Target: a work function of 2.36 eV within 0.09 eV, among 13 films that contain sulfur. Each candidate was calculated individually with r2SCAN using the unnamed plane-wave code. For each candidate, the mean nearest-neighbour distance is available from earlier calculations and is given in the following table.

```
candidate         crystal structure                     film  mean nearest-neighbour distance (Å)
Ni3S2(0001)                     R32                    7.1 Å                                 2.20
Co3Pd2PtSO5(100)                  –   13 Å, S at the surface                                 1.93
Ti3Ir3S2O10(100)                  –   10 Å, S at the surface                                 1.99
Ti2SeS(11-20)                 P-6m2                    9.8 Å                                 2.43
RuS2(001)                      Pnnm                    3.6 Å                                 2.20
Pd3Te4S2(10-10)                   –   11 Å, S at the surface                                 2.56
Nb3S4(0001)                  P6_3/m                    5.0 Å                                 2.41
Zr2S(11-20)               CdI2 type                    7.0 Å                                 2.53
Cd4TeS3(11-20)                 R-3m                    5.8 Å                                 2.71
Cu4AgAs3S4(001)                   –  11 Å, Ag at the surface                                 2.24
Ti3TeS2(10-10)                    –   8 Å, Te at the surface                                 2.46
KBiS2(10-10)                   R-3m                   10.8 Å                                 2.72
CeS(110)                  rock salt                   10.1 Å                                 2.80
```

The choice of candidates relied on earlier results for films that contain sulfur, in which the work function is mostly smaller where the mean nearest-neighbour distance is larger.

The calculation for KBiS2(10-10), taken first, yields 4.48 eV. The value lies above the target. CeS(110), whose mean nearest-neighbour distance is larger at 2.80 Å, was calculated next and gives 2.34 eV. This crystal is the one sought, and the search ends after two runs.